This search looks for the share of Al replaced by Ga that brings the lattice parameter a of Al2PN (P3m1) to 3.465 Å within 0.004 Å, using the unnamed plane-wave code with PBEsol. Calculations are possible at 0, 25, 50, 75 and 100 %, and at no other settings.

At 100 %, the first calculation comes out at 3.502 Å.

With the first run at the end of the range already too high, every remaining candidate lies on one side. The workflow picks 50 % and obtains 3.499 Å.

We are getting closer but are not there yet, so we continue to 25 % and obtain 3.478 Å.

Drawing a straight line through the last two points puts the target near 10 %. We run at 0 %, the closest setting we can use, and get 3.458 Å.

Neither 0 % nor 25 % gives a result within the tolerance, although the target 3.465 Å lies between them and no setting sits in between. We report 0 % as the closest, with 3.458 Å. Drawing a straight line between the two results suggests the target would be reached near 9 %.